One candidate at a time, HSE06 calculations in VASP 6.6.1 give the volume per atom of 15 crystals of two elements, with the aim of reaching 17.303 Å³ within 0.800 Å³.

The mean atomic mass of each candidate is already known and is listed below.

```
candidate     structure  mean atomic mass (u)
Rb2O       antifluorite                    62
SiO2                 P1                    20
ZrO2           P4_2/nmc                    41
Li3Sb             Fm-3m                    36
SiO2           fluorite                    20
BN          zinc blende                    12
GaP         zinc blende                    50
GeTe                R3m                   100
Cu2Ge      antifluorite                    67
CaSe          rock salt                    60
TiSe2            Pca2_1                    69
CuPd          CsCl type                    85
AlO                Immm                    21
BaS2               Immm                    67
AlPd3        Cu3Au type                    87
```

Earlier results for crystals of two elements show that those with a higher mean atomic mass mostly have a larger volume per atom. This guides the choice of the next candidate.

1. Starting with GeTe, the calculation gives 27.410 Å³.
2. The result lies above the target. The next candidate therefore has a lower mean atomic mass: Rb2O, at 62 u, which gives 26.037 Å³.
3. With the value too high, a candidate with a lower mean atomic mass follows. AlO, whose mean atomic mass is 21 u, gives 12.547 Å³.
4. A straight line through the last two results puts the target at a mean atomic mass of about 35 u. Of the candidates left, Li3Sb comes nearest (36 u), and it gives 17.277 Å³.

This is the crystal sought, since its result meets the target of 17.303 Å³.